The aim is to find the thickness of a film with (100) faces at which TiSi (Pnma) has a mean nearest-neighbour distance of 2.4271 Å, within 0.0010 Å. The mean nearest-neighbour distance is calculated with PBEsol in Quantum ESPRESSO 7.5. Calculations are available only at 6.5, 9.7, 12.9 and 16.1 Å.

The search begins at 12.9 Å, with a result of 2.4473 Å. The value is above the target. Since a single run gives no direction, a second run follows at 6.5 Å, with 2.4268 Å. The target value 2.4271 Å is reached within the tolerance, which ends the search.